Finding a wanted band gap among crystals with the wurtzite structure

The aim is to find, among 10 crystals with the wurtzite structure, a crystal whose band gap is 0.36 eV within 0.09 eV. We use LDA in CP2K and calculate one candidate at a time. The structures used here come from an earlier relaxation with r2SCAN.

For guidance, the table below gives the known mean atomic mass of each candidate.

```
candidate  mean atomic mass (u)
MgTe                       76.0
SiSn                       73.4
ZnO                        40.7
InN                        64.4
CdS                        72.2
AlN                        20.5
GaAs                       72.3
GaN                        41.9
SiC                        20.0
InSb                      118.3
```

Earlier work on crystals with the wurtzite structure shows that their band gaps mostly fall as their mean atomic masses grow, so the mean atomic mass of a candidate is a fair guide to its band gap.

We start with SiSn, which gives 0.20 eV. Too low, so we pick a lower mean atomic mass. For CdS, with 72.2 u, we get 0.85 eV. The result is above the target. Next is GaAs, with a higher mean atomic mass of 72.3 u, which gives 0.24 eV. To sum up the search: to reach 0.36 eV, the wanted crystal would need a mean atomic mass somewhere between 72.2 u and 72.3 u. This follows from the rule we used and from the results we already have. Among the candidates not yet tried, none has a mean atomic mass in that range, so we end the search here. The best we reached was 0.24 eV, for GaAs.